# Pressure as a control on the mean nearest-neighbour distance of NaLi2TiCuSe4 (P-42m)

The task is to find the pressure at which the mean nearest-neighbour distance of NaLi2TiCuSe4 (P-42m) reaches 2.4910 Å, within 0.0030 Å, using CHGNet 0.3.0 calculations in the chgnet package. Runs are possible at 0, 1, 2 and 4 GPa only, so the answer has to be one of these settings.

The search begins at 0 GPa, with a result of 2.5208 Å.

So far the result is too high, and because pressure usually brings the atoms closer together, the search moves to 1 GPa. There the calculation gives 2.4972 Å.

That step was in the right direction yet too small. Going further, to 2 GPa, gives 2.4809 Å.

No available setting reaches the target of 2.4910 Å within the tolerance. It lies between the results for the neighbouring settings 1 GPa and 2 GPa, but neither comes close enough. The closest is 1 GPa, with 2.4972 Å, and a straight line between the two results reaches 2.4910 Å at about 1.4 GPa.